Finding the number of layers that gives SnSe2 (CdI2 type) a chosen ionisation energy

At which number of layers does the ionisation energy of SnSe2 (CdI2 type) reach 5.918 eV, within 0.003 eV? We answer this with calculations using PBEsol+D3(BJ)+SOC in VASP. The structures used here are not relaxed with the same method. They were relaxed earlier with PBE+D3(BJ). Only the following settings can be used in a run: 1, 2, 3 and 4 layers.

The first setting tried is 1 layer, which gives 5.928 eV.

The result of the first run, made at the edge of the range of settings, was above the target. This leaves settings on one side only. Of these, 2 layers is run next, with the result 5.920 eV. The result meets the target of 5.918 eV within the tolerance. The search stops here.